At which share of N replaced by S does WMoN2 (Pmm2) have a lattice parameter c of 4.96 Å? A deviation of up to 0.01 Å is accepted. The search uses PET-OMat-S calculations run in UPET. Runs are possible only at the following settings: 0, 6.25, 12.5 and 25 %.

The first run is made at 25 %. It gives 5.16 Å.

The first run used a setting at one end of the range. Its result was too high. Only settings on one side now remain. The next run uses 6.25 %. It gives 5.01 Å.

By a straight line through the last two points, the target lies near 0.0 %. 0 % is the nearest setting available. It yields 4.96 Å.

This matches the target of 4.96 Å closely enough. The search ends.